This search goes through 9 crystals that contain carbon to find a density of states near the Fermi level of 0.6 states/eV per atom within 0.1 states/eV per atom. The calculations use PW91 in ABINIT, one candidate at a time. The geometries used here come from an earlier relaxation with PBE.

The table gives the known mean atomic mass for every candidate.

```
candidate        mean atomic mass (u)
TiWCN (R3m)                      64.4
VAlC2 (P3m1)                     25.5
TiW4CN4 (P3m1)                   85.1
MoC (WC type)                    54.0
Si6SnC (R3m)                     37.4
SrAg4TeC (R3m)                   94.1
TiMoCN (R3m)                     42.5
SiC (NiAs type)                  20.0
SrAu4TeC (R3m)                  145.0
```

Earlier results for crystals that contain carbon show that those with a higher mean atomic mass mostly have a higher density of states near the Fermi level. This guides the choice among the candidates.

For TiMoCN, the first candidate, the density of states near the Fermi level is 0.4 states/eV per atom. The result is below the target. A higher mean atomic mass is chosen next: TiW4CN4, with 85.1 u, which gives 0.5 states/eV per atom. The search ends with TiW4CN4, whose value of 0.5 states/eV per atom meets the target. This required two runs.